**Picking out one of the crystals of space group Cm by its maximum zone-centre phonon frequency without LO shift**

The aim is to find, among 9 crystals of space group Cm, a crystal whose maximum zone-centre phonon frequency without LO shift is 314 cm⁻¹ to within 20 cm⁻¹. Each candidate is calculated in turn with r2SCAN using the unnamed code.

The candidates and their bulk moduli, as obtained in earlier calculations, are as follows:

| candidate | bulk modulus (GPa) |
|---|---|
| YSc4InN6 | 197 |
| Al4SbAsP2 | 75 |
| In2SiGeO7 | 150 |
| AlGaInN3 | 180 |
| ScInN2 | 142 |
| AlGaInSb3 | 51 |
| In4SbAsP2 | 57 |
| Ga4SbAsP2 | 72 |
| Mg2HgSeS2 | 56 |

For crystals of space group Cm, earlier results show that the maximum zone-centre phonon frequency without LO shift is mostly higher where the bulk modulus is higher, so the search follows that trend.

1. Al4SbAsP2 was calculated first and gives a maximum zone-centre phonon frequency without LO shift of 420 cm⁻¹.
2. That is too high, so the next candidate should have a bulk modulus that is lower: AlGaInSb3, with 51 GPa. It gives 309 cm⁻¹.

That matches the target of 314 cm⁻¹, and the search ends after two runs.